# Finding a crystal with a given minimum direct gap among crystals of four elements

The question is which of 10 crystals of four elements reaches a minimum direct gap of 0.648 eV, to within 0.090 eV. Each candidate is calculated separately with r2SCAN, using VASP. All structures had first been relaxed with PBEsol. The properties were then calculated with another method.

We already know the mean atomic mass of each candidate. These values are listed here.

```
candidate	structure	mean atomic mass (u)
BaSrTi2O6	Pm	42
Zr2GePbO6	P4/mmm	56
Mg2ZnCdO4	P4/mmm	36
BaCaTi2O6	P4/mmm	37
BaCaTi2O6	Imm2	37
InAgTeS	I2_12_12_1	96
AlIn2SbP2	Imm2	73
LaAl2BiO6	R32	50
NbInSn2O6	P4/mmm	54
ZrTi2SnO8	P-4m2	36
```

To decide which candidate to try, we use what is known about crystals of four elements. Earlier results show that those with a higher mean atomic mass mostly have a smaller minimum direct gap.

First, AlIn2SbP2 is calculated. The result is a minimum direct gap of 0.746 eV.

The value exceeds the target, so a crystal with a higher mean atomic mass comes next. For InAgTeS, with 96 u, the result is 0.621 eV.

This matches the target of 0.648 eV within the tolerance, so this crystal is the one we are looking for.